### A target effective hole mass among crystals of three elements

An effective hole mass of 1.00 mₑ, within 0.07 mₑ, is sought among 9 crystals of three elements. Candidates are calculated one after another with r2SCAN in GPAW 26.7.0. Earlier calculations provide the minimum direct gap of all candidates. They are collected in the table below.

```
candidate	structure	minimum direct gap (eV)
GaAlSb2	R3m	0.71
ScNbO4	I-4m2	2.79
RbNaH2	P4/mmm	2.50
Cd3Se2S	Cmc2_1	1.24
NaGeI3	cubic perovskite	0.37
ZrHf3O8	Immm	4.33
RbBSe3	P2_1/c	2.00
ScInN2	P4/nmm	1.03
TaBiO4	P-4m2	1.60
```

The search was guided by earlier results for crystals of three elements. In these, the effective hole mass is mostly larger where the minimum direct gap is larger.

First, Cd3Se2S is tried. It gives an effective hole mass of 0.31 mₑ. This is too low. A crystal with a larger minimum direct gap is next. This is RbNaH2, with a minimum direct gap of 2.50 eV. It gives 0.91 mₑ. The last two results define a straight line. It reaches the target near a minimum direct gap of 2.69 eV. ScNbO4, with 2.79 eV, is closest. It yields 2.44 mₑ. Of the values computed in three runs, the one for RbNaH2 (0.91 mₑ) came closest. By those results and the search rule, the wanted crystal should have a minimum direct gap between 2.50 eV and 2.79 eV. No untried candidate falls there, so the search ends without a result.